Which of 12 single layers has an ionisation energy of 7.68 eV, within 0.09 eV? The ionisation energy is calculated for one candidate at a time, with PBEsol+D3 in GPAW 26.7.0. For each candidate, the mean nearest-neighbour distance has already been calculated. These values are collected in the following table.

```
candidate	mean nearest-neighbour distance (Å)
GaN	1.873
BiCl3	2.714
SnSe2	2.702
BN	1.446
CdCl2	2.616
InS	2.508
GaTe	2.536
SnO	2.218
GaSe	2.442
SnS2	2.563
ZnO	1.988
GaS	2.342
```

Among single layers, a larger mean nearest-neighbour distance has mostly been found together with a higher ionisation energy in earlier results. The search makes use of this.

1. The first candidate is BN, and its ionisation energy comes out as 5.90 eV.
2. The result falls short of the target. The next candidate therefore has a larger mean nearest-neighbour distance: SnO (2.218 Å), which gives 5.56 eV.
3. This departs from the rule of thumb: SnO lies further from the target. The mean nearest-neighbour distance is thus not the only factor, and the search proceeds. Since the value lies below the target, BiCl3 follows, with its larger mean nearest-neighbour distance of 2.714 Å. It yields 7.62 eV.

The result falls within the tolerance, and the search among the crystals stops here after three runs.